We sought the thickness of a hydrogen-capped film with (001) faces at which the electron affinity of Ge (P4_32_12) reaches 3.898 eV, within 0.030 eV, using PBEsol calculations in GPAW. Within this study, runs can be made at 5.3, 7, 8.8 and 10.5 Å and at no other setting.

A first calculation at 8.8 Å results in 3.751 eV. To establish a direction after this too-low value, we calculated at 10.5 Å, obtaining 3.895 eV. The result agrees with the target of 3.898 eV within the tolerance, so the search stopped here.